At which strain along [010] under uniaxial stress does the volume per atom of GeSn3O8 (Cmmm) reach 11.37 Å³, within 0.01 Å³? We answer this with a series of PET-OMAD-S calculations in UPET. Runs were possible at -1, 0, +1 and +2 % and at no other settings, which limits the question to these points.

We begin at 0 %, which yields 11.46 Å³.

The value so far was too high. Because stretching a crystal usually gives it more volume, the next run used -1 %, which gave 11.37 Å³. The result falls within the tolerance, which ends the search after two runs.